Target: a lattice parameter c of 8.05 Å for Ba2TiSnO6 (P4/mmm), within 0.01 Å. Variable: pressure. Method: SevenNet-l3i5 in SevenNet. The available settings are limited to 0, 3, 6, 9 and 12 GPa.

The search begins at 0 GPa, with a result of 8.19 Å.

The last result was too high. Given that pressure usually shortens the lattice parameters, 3 GPa is chosen next. It yields 8.14 Å.

From a straight line through the two latest results, the target is expected near 8.4 GPa. At 9 GPa, the nearest setting available, the result is 8.05 Å.

This is within tolerance. The search ends.